Crystals that contain nickel screened by Young's modulus

PET-OMat-S calculations in UPET, done one candidate at a time, are used to find which of 9 crystals that contain nickel has a Young's modulus within 5 GPa of 82 GPa.

The volume per atom of each candidate is known from earlier calculations and is listed in the table below.

| candidate | volume per atom (Å³) |
|---|---|
| Al3NiCu2 (P-3m1) | 12.730 |
| In4NiAu (P4/mmm) | 22.348 |
| NiMoSi2 (Pmn2_1) | 12.781 |
| MgNi4S6 (R-3) | 14.808 |
| HfNiO3 (R-3) | 11.503 |
| NiAuSn8 (C222) | 24.984 |
| Ni2BC (Amm2) | 8.130 |
| Al5Ni2 (C2/m) | 13.993 |
| CoNi2Si2Ge (Pm) | 12.049 |

Earlier results for crystals that contain nickel show that those with a larger volume per atom mostly have a lower Young's modulus, and we use this to guide the choice. The search begins with NiAuSn8, for which the Young's modulus is 42 GPa. This is too low, so we move to a crystal with a smaller volume per atom: In4NiAu, with 22.348 Å³. It gives 70 GPa. The result is too low. Going to a smaller volume per atom leads us to MgNi4S6 (volume per atom 14.808 Å³), with a result of 82 GPa. This crystal meets the target within the tolerance, and no further candidates need to be checked.